### Searching among crystals that contain germanium for a chosen band gap

Which of 14 crystals that contain germanium reaches a band gap of 0.80 eV, within 0.10 eV? We compute candidates one by one using PBEsol in GPAW. The structures come from an earlier relaxation with r2SCAN, a different method from the one used here. Known beforehand for all candidates, the mean atomic mass is:

| candidate | structure | mean atomic mass (u) |
|---|---|---|
| SiGeSn2O8 | Imm2 | 38.84 |
| Si3Ge2PbC2 | Cmm2 | 57.59 |
| GeSn | P-6m2 | 95.67 |
| ZnCu2GeTe4 | Aem2 | 96.94 |
| ZnGeAsP | P-4 | 60.98 |
| BaGeO3 | P2_12_12_1 | 51.59 |
| GeSiC2 | P-4m2 | 31.18 |
| SiGe2Sn | I-42d | 73.01 |
| ZnCu2GeTe4 | I-42m | 96.94 |
| SiGeN2O | P2_1 | 28.95 |
| NaAgGeS3 | P2_1 | 49.95 |
| GeSnPb2 | P3m1 | 151.44 |
| Ti3GeO8 | Pmmm | 28.69 |
| Ti2GeO6 | C2 | 29.37 |

The choice follows a trend from earlier results: in crystals that contain germanium, the mean atomic mass and band gap mostly move in opposite directions, so a higher mean atomic mass points to a smaller band gap.

1. First candidate: SiGeSn2O8. Its band gap comes out at 1.74 eV.
2. Since the value is too high, we try ZnGeAsP, which has a higher mean atomic mass (60.98 u). Result: 0.76 eV.

This crystal is the one the search looks for, so it stops here.